# The density of crystals of three elements: selecting a candidate with a desired value

To find a crystal with a density of 4.43 g/cm³, within 0.20 g/cm³, among 10 crystals of three elements, the candidates are calculated successively with WC in SIESTA. Known values of the mean atomic mass for all candidates are collected in the table below.

```
candidate	structure	mean atomic mass (u)
TiAl4Cu	I4/mmm	36.6
Sr3Bi2O8	R-3m	62.2
Cs3TaO8	I-42m	59.0
HfNi2W	Pmmm	119.9
Li2AgSn	F-43m	60.1
Ag2CO3	P2_1/m	46.0
CaBe2Ge2	P4/nmm	40.7
CaHfO3	cubic perovskite	53.3
LuSiO	R-3m	73.0
TaNbSb4	P2/m	126.8
```

For crystals of three elements, earlier results suggest that a higher mean atomic mass usually accompanies a higher density, and the candidates are chosen with this in mind. For TaNbSb4, the first candidate, the calculation yields 9.30 g/cm³. This result is too high, so a crystal with a lower mean atomic mass is taken next: LuSiO, with a mean atomic mass of 73.0 u. It gives 7.58 g/cm³. Being too high, this value points to a crystal with a lower mean atomic mass. CaBe2Ge2, with 40.7 u, is calculated next and gives 4.33 g/cm³. This crystal is therefore the one sought, and the search ends.